Among 12 films with (11-20) faces, the task is to identify a crystal whose surface energy equals 0.67 J/m² within 0.05 J/m². Each candidate in turn is calculated with MACE-MPA-0+D3(BJ) in MACE 0.3.16.

Earlier calculations give the mean nearest-neighbour distance for each candidate, as shown in the following table.

```
candidate          crystal structure   film  mean nearest-neighbour distance (Å)
ScGaN2(11-20)                   P3m1  6.8 Å                                1.928
AlP(11-20)                  wurtzite  7.7 Å                                2.315
ZnAl4As4Se(11-20)                R3m  8.0 Å                                2.422
ZnHgS2(11-20)                    R3m  7.9 Å                                2.364
MgZnSeS(11-20)                  P3m1  4.0 Å                                2.338
In5Sb2AsP2(11-20)                R3m  4.4 Å                                2.604
Al2SbAs(11-20)                  P3m1  4.2 Å                                2.483
AlInO3(11-20)                    R3c  7.8 Å                                1.914
Ga2InSbAs2(11-20)               P3m1  6.4 Å                                2.511
ScAlGaN3(11-20)                 P3m1  6.4 Å                                1.893
ZnGeN2(11-20)                    R3m  9.5 Å                                1.864
Al2PN(11-20)                    P3m1  5.2 Å                                1.962
```

Among films with (11-20) faces, earlier results show that those with a larger mean nearest-neighbour distance mostly have a lower surface energy. This trend guided the choice of candidates.

Starting with ScAlGaN3(11-20), the calculated surface energy is 1.82 J/m².

As this is above the target, the next candidate is Ga2InSbAs2(11-20), whose mean nearest-neighbour distance of 2.511 Å is larger. Its calculation yields 0.66 J/m².

With this result the search is complete: this crystal is the one that was looked for, and it took two runs to find it.